Task: find the pressure at which Al2Ga2B3As7 (I-4m2) has a lattice parameter a of 3.6347 Å (tolerance 0.0060 Å). Calculations are run with PBEsol in VASP. No settings other than 0, 2.5, 5 and 10 GPa can be run.

Run 1, at 10 GPa: 3.5795 Å. The value so far is too low. Since pressure usually shortens the lattice parameters, the next setting was taken on the side this indicates: 5 GPa, which gave 3.6335 Å. This meets the target of 3.6347 Å within the tolerance. No further runs were made.